This record addresses the following question: which of 13 films with (11-20) faces has an ionisation energy of 5.03 eV, within 0.10 eV? The ionisation energy is calculated for one candidate at a time with PBE in GPAW 26.7.0. Prior to these calculations, all structures had been relaxed using PBEsol.

Earlier calculations give the following values of band gap for the candidates.

```
candidate	crystal structure	film	band gap (eV)
AlGaAsN(11-20)	P3m1	5.3 Å	0.54
NaBiSe2(11-20)	R3m	4.9 Å	1.45
BeCdSeS(11-20)	R3m	5.8 Å	2.30
GaP(11-20)	wurtzite	9.6 Å	1.64
SrAlGeH(11-20)	P3m1	4.2 Å	0.47
LiNbO3(11-20)	R-3	10.4 Å	3.74
Zn2TeS(11-20)	R3m	4.0 Å	2.94
Cd3Ge5Pb2N10(11-20)	–	8 Å, Pb at the surface	0.48
AlGaO3(11-20)	R3c	7.3 Å	2.23
ZnSiP2(11-20)	R3m	7.5 Å	0.55
Cd2PI(11-20)	P3m1	6.5 Å	1.55
ZnCdSe2(11-20)	R3m	6.2 Å	1.69
AlInSbN(11-20)	P3m1	3.9 Å	1.62
```

Among films with (11-20) faces, a larger band gap has mostly gone with a higher ionisation energy in earlier results, and the search uses this as a guide.

The search starts with GaP(11-20), which gives 5.42 eV.

The value is above the target. Next comes a crystal with a smaller band gap: NaBiSe2(11-20), at 1.45 eV. Its result is 5.36 eV.

To bring the result down, a crystal with a smaller band gap is chosen, namely ZnSiP2(11-20) at 0.55 eV, and it yields 5.25 eV.

As the result exceeds the target, the next candidate should have a smaller band gap. SrAlGeH(11-20), with 0.47 eV, yields 3.68 eV.

This result is too low. A crystal with a larger band gap is therefore next. This is AlGaAsN(11-20), with a band gap of 0.54 eV. It gives 4.99 eV.

The search therefore ends with this crystal, having required five runs in total.